**The volume per atom of MgSnTeSe (P4/mmm) as a function of the strain along [110] under uniaxial stress**

Using GPAW 26.7.0 with PBE, we search for the strain along [110] under uniaxial stress at which the volume per atom of MgSnTeSe (P4/mmm) comes to 27.40 Å³ within 0.03 Å³. The choice is restricted to the settings -1.5, -0.75, 0, +0.75 and +1.5 %, since runs are possible at these values only.

The first run, at 0 %, gives 27.26 Å³.

So far the value is too low. Since stretching a crystal usually gives it more volume, the next run moves to the side that this points to, with +0.75 %, and gives 27.41 Å³.

This meets the tolerance, and the search ends here, having taken two runs in total.

If we interpolate between the runs, the point where the result equals 27.40 Å³ lies near +0.700 %.